**Finding the strain along [0001] under uniaxial stress that gives MgZnO2 (R-3m) a chosen volume per atom**

The question is which strain along [0001] under uniaxial stress brings the volume per atom of MgZnO2 (R-3m) to 9.97 Å³, within 0.01 Å³. Calculations with PBE in VASP answer it. The set of possible settings is limited to 0, +1.5, +3 and +4.5 %.

At 0 %, the first result is 9.89 Å³.

The value so far is too low. It is known that stretching a crystal usually gives it more volume. This points to +3 %. The run there gave 10.06 Å³.

The linear estimate from the last two runs is about +1.4 %. The closest setting on offer is +1.5 %. The result is 9.97 Å³.

This matches the target within the tolerance. The search ends here.